Among 11 crystals of space group Pm-3m that contain sulfur, we look for one with a Young's modulus within 1.0 GPa of 59.9 GPa. Calculations with PET-OMat-S in UPET 0.3.1 are run for one candidate at a time. From earlier calculations we know the mean nearest-neighbour distance of each candidate. These values are collected below.

```
candidate  mean nearest-neighbour distance (Å)
Al4Te3S                                 2.8702
ZnSn3S4                                 2.8503
Ba4Se3S                                 3.3166
Sc4Se3S                                 2.7106
Li8SeS3                                 2.4912
Sc3MnS4                                 2.6018
Cd4TeS3                                 2.8470
Sn4Te3S                                 3.1428
Hg3PbS4                                 2.8399
Ge4SeS3                                 2.7529
MgSn3S4                                 2.8672
```

The choice is guided by earlier results for crystals of space group Pm-3m that contain sulfur, in which a larger mean nearest-neighbour distance mostly comes with a lower Young's modulus.

For the first candidate, Sn4Te3S, the calculation gives 51.8 GPa.

This is too low, so the next candidate should have a smaller mean nearest-neighbour distance: MgSn3S4, with 2.8672 Å. It gives 74.3 GPa.

Too high. A larger mean nearest-neighbour distance should help, so the next candidate is Al4Te3S, with a mean nearest-neighbour distance of 2.8702 Å. It gives 63.3 GPa.

The search therefore ends without a match. Taken together, the results so far and the rule that guided the search place the mean nearest-neighbour distance of the wanted crystal between 2.8702 Å and 3.1428 Å, yet none of the untried candidates falls in that range. The nearest value came from Al4Te3S, at 63.3 GPa. This conclusion rests on three runs.